### Reaching a target minimum direct gap in GaAlN2 (P3m1) by adjusting the biaxial strain in the (0001) plane

We want to find the biaxial strain in the (0001) plane at which GaAlN2 (P3m1) has a minimum direct gap of 2.506 eV, give or take 0.020 eV. To find it, we run AM05 calculations in Elk. Before these calculations, all structures were relaxed with PBEsol. The available settings are limited to 0, +1, +2 and +3 %.

At 0 %, the first calculation yields 2.918 eV.
The value from the first run, made at one end of the range of settings, is too high. The remaining candidates all lie on one side of it. Taking +1 % next, we get 2.846 eV.
That moved toward the target without reaching it. The next run is further on, at +2 %, and gives 2.672 eV.
The last two runs, joined by a straight line, put the target at roughly +3.0 %. At +3 %, the closest setting to that, the result is 2.499 eV.
The search is complete after four runs. The setting +3 % gives 2.499 eV, which meets the target of 2.506 eV.